# Finding the share of As replaced by N that gives BAs (zinc blende) a chosen bulk modulus

Let me now determine at which share of As replaced by N the bulk modulus of BAs (zinc blende) equals 169.7 GPa to within 10.0 GPa. I calculate it with LDA, running CP2K. For this question I work with the settings 0, 25, 50, 75 and 100 % only, because those are the ones at which a run can be done.

At 0 % I obtain 143.5 GPa. Since the first run sat at the edge of the range and fell short, I can only move in one direction. I take 25 % and obtain 174.3 GPa. This is close enough to the target of 169.7 GPa, and the search ends after two runs. Interpolating between the runs, I would expect exactly 169.7 GPa at about 21.3 %.